### On the pressure required for a prescribed lattice parameter a of Nb2C (CdI2 type)

The question addressed here is at which pressure the lattice parameter a of Nb2C (CdI2 type) reaches 3.1022 Å, within 0.0020 Å. It is answered by PBE+rVV10L calculations in VASP 6.6.1. Only the settings 0, 3, 6 and 12 GPa are accessible to the calculations.

The search begins at 0 GPa, where the value is 3.1280 Å. The current value is too high. It is known that pressure usually shortens the lattice parameters. The search therefore moves to 3 GPa, which yields 3.1147 Å.

A linear estimate from the last two runs gives about 5.8 GPa. Since 6 GPa is the nearest available setting, it is used next, yielding 3.1021 Å. This value meets the target of 3.1022 Å within the tolerance, and no further run is needed.